### Finding the pressure that gives MnCoSb2As2 (Pm) the wanted maximum atomic spin moment

The question here is at which pressure the maximum atomic spin moment of MnCoSb2As2 (Pm) reaches 2.331 μB, within 0.040 μB. We answer it with r2SCAN calculations in VASP. These calculations start from structures that had already been relaxed with PBE. Only a fixed set of settings is available for runs, namely 0, 4, 8, 12 and 16 GPa.

Starting at 0 GPa, we get 2.893 μB. The first run already used the setting at one end of the range, and the result came out too high. That leaves only the settings on one side, so the next run uses 4 GPa, which gives 2.445 μB. The last step went the right way but not far enough, so we go further, to 8 GPa. It gives 2.308 μB. This falls inside the tolerance, so the search is finished. Interpolated between the runs, exactly 2.331 μB falls at about 7.33 GPa.